**Crystals that contain cerium: selection by density**

This search looks for a crystal among 17 crystals that contain cerium whose density comes to 9.0 g/cm³, to within 0.3 g/cm³. Each is calculated in turn with PET-OMat-S in UPET.

Candidates with their known mean atomic mass:

```json
[
  {"candidate": "CeCuAgGe2 (I-4m2)", "mean atomic mass (u)": 91.4},
  {"candidate": "CeY (R-3m)", "mean atomic mass (u)": 114.5},
  {"candidate": "CeAl2Ga2 (I4/mmm)", "mean atomic mass (u)": 66.7},
  {"candidate": "LaCeCu4 (F-43m)", "mean atomic mass (u)": 88.9},
  {"candidate": "Ce3ZrO8 (C2/m)", "mean atomic mass (u)": 53.3},
  {"candidate": "CeCuBi (half-Heusler)", "mean atomic mass (u)": 137.5},
  {"candidate": "CeFeIrP2 (I-4m2)", "mean atomic mass (u)": 90.0},
  {"candidate": "LaCeFe2Si2 (P4mm)", "mean atomic mass (u)": 74.5},
  {"candidate": "Ce2Pt3Ru3B4 (P6/mmm)", "mean atomic mass (u)": 101.0},
  {"candidate": "CeO2 (rutile)", "mean atomic mass (u)": 57.4},
  {"candidate": "Ce2AlRuO6 (P4/mmm)", "mean atomic mass (u)": 50.4},
  {"candidate": "LaCeFe2Ge2 (P4mm)", "mean atomic mass (u)": 89.3},
  {"candidate": "CeAg2Si2 (I4/mmm)", "mean atomic mass (u)": 82.4},
  {"candidate": "CeFeNiSi (Cmcm)", "mean atomic mass (u)": 70.7},
  {"candidate": "CePt (CsCl type)", "mean atomic mass (u)": 167.6},
  {"candidate": "BaCeO2F2 (R3m)", "mean atomic mass (u)": 57.9},
  {"candidate": "CeZnCuP2 (P3m1)", "mean atomic mass (u)": 66.2}
]
```

Earlier results for crystals that contain cerium show that a higher mean atomic mass mostly comes with a higher density. This guides the choice of candidate.

1. Run 1, Ce2AlRuO6: 7.2 g/cm³.
2. The result is below target, so LaCeFe2Si2, with a higher mean atomic mass of 74.5 u, is next. It gives 6.4 g/cm³.
3. LaCeFe2Si2 breaks the rule of thumb. Other factors besides mean atomic mass matter here. Result too low. Next candidate CeY, mean atomic mass 114.5 u, higher than before. Result 6.1 g/cm³.
4. CeY goes the wrong way. Mean atomic mass alone does not decide the outcome. Result too low. Next candidate CePt, mean atomic mass 167.6 u, higher than before. Result 12.2 g/cm³.
5. Linear estimate: mean atomic mass near 139.7 u. CeCuBi, at 137.5 u, is nearest among those left and gives 8.8 g/cm³.

This crystal meets the target within tolerance. The search stops here.